This section determines the biaxial strain in the (001) plane that brings the minimum direct gap of Ga2AsP (P-4m2) to 1.345 eV, to within 0.010 eV, using G0W0@PBE as implemented in ABINIT. Before these calculations, the structures had been relaxed with PBE. Calculations are available only at the settings -0.5, 0, +0.5 and +1 %.

The search begins at +0.5 %, where the result is 1.241 eV.
A second point is needed, as the value is too low but one run cannot show which way to go. At 0 %, the result is 1.306 eV.
From the last two runs, a linear estimate puts the target at roughly −0.30 %. At −0.5 %, the nearest setting available, the result is 1.342 eV.
At −0.5 %, the value of 1.342 eV lies within the tolerance, so −0.5 % is the answer. In total, three runs were needed.